A band gap to order: picking from crystals of space group P-43m that contain oxygen

Among 9 crystals of space group P-43m that contain oxygen, we look for one whose band gap is 4.0 eV, give or take 0.2 eV, using PBEsol in Quantum ESPRESSO to calculate one candidate after another. Earlier calculations give the volume per atom of each candidate, as listed below.

```
candidate  volume per atom (Å³)
Ag4SO                      20.8
MgZn3O4                    11.8
LaZn3O4                    14.2
Zr3HfO8                    10.9
NaLi7O4                     8.9
Au4SO                      20.0
Hf3SnO8                    11.0
NaAgO                      14.5
La3ZnO4                    22.0
```

Within crystals of space group P-43m that contain oxygen, earlier results link a larger volume per atom to a smaller band gap in most cases. That link steers the choice.

First up is Ag4SO, which gives 0.8 eV.

The value falls short, which calls for a smaller volume per atom. Next comes MgZn3O4, with 11.8 Å³, and it yields 1.3 eV.

That is too low, so the next candidate should have a smaller volume per atom: NaLi7O4, at 8.9 Å³. It gives 4.5 eV.

A straight line through the last two results puts the target at a volume per atom of about 9.4 Å³. Of the crystals left, Zr3HfO8 comes nearest, at 10.9 Å³, and gives 4.1 eV.

This crystal meets the target, and the search stops here.